This study identifies, by calculation, the pressure required for the density of NbWMo (P3m1) to equal 12.393 g/cm³ within 0.010 g/cm³. All runs use PET-OMat-S as implemented in UPET 0.3.1. The settings considered here are limited to 0, 2, 4 and 6 GPa.

An initial run at 4 GPa yields 12.600 g/cm³. The present value is too high. Because pressure raises the density, the appropriate next setting is 2 GPa, and this yields 12.501 g/cm³. From a linear estimate through the last two points, the target should lie at roughly -0.2 GPa. At 0 GPa, the closest available setting, we obtain 12.399 g/cm³. The target is reproduced within the tolerance, and the search terminates at this point.